# Screening films that contain tellurium for a prescribed ionisation energy

Which of the 10 films that contain tellurium has an ionisation energy of 4.92 eV? A result within 0.02 eV is accepted, and the ionisation energy is obtained for each candidate separately from LDA calculations in GPAW.

Earlier calculations provide the band gap for every candidate, as given in the following table.

```json
[
  {"candidate": "Cd2TeS(11-20)", "crystal structure": "P3m1", "film": "4.3 Å", "band gap (eV)": 2.219},
  {"candidate": "Hg2TeSe(11-20)", "crystal structure": "P3m1", "film": "8.9 Å", "band gap (eV)": 0.746},
  {"candidate": "PbTe(110)", "crystal structure": "rock salt", "film": "18.1 Å", "band gap (eV)": 0.544},
  {"candidate": "Ge2SnTe2Se(11-20)", "crystal structure": "P3m1", "film": "8.3 Å", "band gap (eV)": 0.539},
  {"candidate": "InCuTe2(110)", "crystal structure": "I-42d", "film": "6.5 Å", "band gap (eV)": 0.164},
  {"candidate": "Sc2GeTe2Se2(100)", "crystal structure": "Imm2", "film": "8.3 Å", "band gap (eV)": 0.339},
  {"candidate": "ZnHgTeSe(11-20)", "crystal structure": "R3m", "film": "6.4 Å", "band gap (eV)": 1.170},
  {"candidate": "Sb4Te5Se(110)", "crystal structure": "C2/m", "film": "14.2 Å", "band gap (eV)": 0.154},
  {"candidate": "Cd3TeSe2(10-10)", "crystal structure": "–", "film": "11 Å, Te at the surface", "band gap (eV)": 0.663},
  {"candidate": "Zn2CdTe3(11-20)", "crystal structure": "P3m1", "film": "8.7 Å", "band gap (eV)": 1.625}
]
```

The selection is guided by earlier results for films that contain tellurium, in which a larger band gap mostly accompanies a higher ionisation energy.

The first candidate chosen is Hg2TeSe(11-20). Its ionisation energy is calculated as 5.38 eV. This is too high, so a crystal with a smaller band gap is taken next: Sb4Te5Se(110), whose band gap is 0.154 eV. It gives 4.92 eV. This crystal meets the target within the tolerance, and no further candidates are examined after two runs.